## Finding the biaxial strain in the (110) plane at which Mo3Si (Pm-3n) reaches a chosen density

We wish to determine the biaxial strain in the (110) plane that brings the density of Mo3Si (Pm-3n) to 9.45 g/cm³, to within 0.02 g/cm³. The calculations are made in VASP 6.6.1 with PBEsol. In the present case, a calculation can be run at -3, -2, -1 and 0 % only.

To begin with, we try 0 %, and the result is 9.13 g/cm³. Our result is too low, and we use what is known to decide the next step. As stretching a crystal usually lowers its density, the appropriate setting is -2 %. With it we obtain 9.34 g/cm³. A linear estimate from the last two runs places the target near -3.0 %. The closest setting we can use is -3 %, and there the result is 9.44 g/cm³. This lies within the tolerance, and we stop the search at this point.